Tuning the volume per atom of MgSnO2 (Imma) by strain along [010] under uniaxial stress

At which strain along [010] under uniaxial stress does the volume per atom of MgSnO2 (Imma) come to 16.82 Å³, within 0.01 Å³? We answer this with PBE+D3(BJ) calculations in CP2K 2026.2. Runs are available at -3.6, -2.4, -1.2 and 0 % and at no other setting.

A first calculation at 0 % gives 16.89 Å³. With the value too high, the study turns to the side that the physics favours, because stretching a crystal usually gives it more volume. It runs -1.2 % and obtains 16.82 Å³. This is within the tolerance, so the search ends.